**Finding the biaxial strain in the (001) plane that gives Al2GaAs3 (I-4m2) a chosen band gap**

The goal is to find the biaxial strain in the (001) plane that gives Al2GaAs3 (I-4m2) a band gap of 0.917 eV, within 0.020 eV. Calculations with PBEsol in GPAW 26.7.0 are used for this. These calculations start from structures that had already been relaxed with PBE. The calculations can only be done at -2, -1, 0, +1 and +2 %.

A first run is made at 0 %. It gives 1.058 eV. The result is above the target. With only one run, the direction is not yet known. A second run at −2 % gives 1.159 eV. Following a straight line through the last two points, the target lies near +2.8 %. The next run is therefore at +2 %. It gives 0.772 eV. The target is bracketed by the runs at 0 % and +2 %. A run in between, at +1 %, gives 0.918 eV. This result is within the tolerance of the target. The search ends here. An interpolation between the runs gives about +1.01 % for exactly 0.917 eV.